Task: determine the thickness of a film with (001) faces for which the density of states near the Fermi level of NbGe2 (I4/mmm) equals 0.34 states/eV per atom to within 0.01 states/eV per atom, using PBE calculations in FLEUR. All structures were first relaxed using PBEsol. Calculations can only be run at the following settings: 4.2, 8.5, 12.7 and 17 Å.

Starting at 8.5 Å, the calculation gives 0.39 states/eV per atom.

The result is too high. To find the direction a second run is needed: at 12.7 Å it gives 0.34 states/eV per atom.

The result agrees with the target of 0.34 states/eV per atom within the tolerance, so no further runs are needed.